Screening crystals that contain gallium for bulk modulus

Which of 12 crystals that contain gallium has a bulk modulus of 149 GPa, to within 6 GPa? The bulk modulus is obtained candidate by candidate from PET-OMat-S calculations in UPET 0.3.1. The volume per atom of every candidate is known from earlier calculations and is given in the following table.

```
candidate    structure  volume per atom (Å³)
AlGaInSb3         Pmm2                 32.17
AlGaInTe3         C2/m                 27.82
GaIn2As2P5         R3m                 23.95
CrGaP            P-62m                 13.22
GaAlN2            R-3m                  9.07
GaIn2As2P         Imm2                 26.49
AlGa2In2N5       I-4m2                 13.11
AlGa2In2Sb5      I-4m2                 32.58
GaB3P2N2          P3m1                 10.34
Sc2AlGaN4           Cm                 10.42
AlGa2As3          Imm2                 23.72
MnGa2           P4/mmm                 16.12
```

Among crystals that contain gallium, a larger volume per atom has in earlier results mostly gone together with a lower bulk modulus, and the selection follows this relation.

The first candidate is GaIn2As2P5, with a bulk modulus of 54 GPa. As the result falls short of the target, the next candidate has a smaller volume per atom. This is Sc2AlGaN4, at 10.42 Å³, which gives 198 GPa. A straight line through the last two results places the target at a volume per atom of about 15.02 Å³. Of the remaining candidates, MnGa2 comes closest (16.12 Å³) and gives 99 GPa. By a linear estimate, the target corresponds to a volume per atom of about 13.24 Å³. CrGaP, whose volume per atom of 13.22 Å³ is nearest among the remaining candidates, yields 146 GPa. This crystal thus meets the target of 149 GPa within the tolerance and ends the search after four runs.